We seek the share of Cu replaced by Ag at which TaCu3Te2S2 (Cmm2) attains a volume per atom of 28.3 Å³ to within 0.3 Å³, determining it through PBE calculations in GPAW. Because runs can be performed only at 0, 33.3, 66.7 and 100 %, the discussion that follows is confined to these settings.

The opening run is made at 0 % and returns 24.3 Å³. A value that is too low at the very end of the range leaves only the settings on one side to be tried, and the search accordingly moved to 66.7 %, where the result was 28.4 Å³. With 28.4 Å³ at 66.7 %, the target of 28.3 Å³ is met after two runs.